Selecting from crystals that contain copper by longitudinal speed of sound

Which of 12 crystals that contain copper has a longitudinal speed of sound of 6.3 km/s, within 0.1 km/s? The longitudinal speed of sound is calculated with PBEsol in VASP 6.6.1, one candidate at a time.

Earlier calculations give the volume per atom of each candidate:

| candidate | volume per atom (Å³) |
|---|---|
| Zn2Cu3Pd (P-3m1) | 12.613 |
| CuAgRhIr (P3m1) | 14.008 |
| Zn3CuO4 (Pm-3m) | 9.603 |
| ScInCu2O4 (R-3m) | 13.133 |
| RbKCu2O4 (Amm2) | 18.399 |
| Li2Cu2TeSe (P4mm) | 16.946 |
| HfZnCu2 (Heusler) | 14.091 |
| AlCuSeS (Pmm2) | 19.602 |
| AlNi2Cu (Pmm2) | 11.323 |
| Al2GaCu3O6 (C2/m) | 10.264 |
| Cu3PSe4 (P-43m) | 20.209 |
| NaCuSe (P4/nmm) | 18.415 |

Among crystals that contain copper, a larger volume per atom mostly goes with lower values of longitudinal speed of sound, according to earlier results. The search uses this.

The first result, for CuAgRhIr, is 4.8 km/s. The value is too low, so Zn3CuO4 is tried next for its smaller volume per atom of 9.603 Å³. It gives 6.3 km/s. That meets the target of 6.3 km/s, and the search stops after two runs.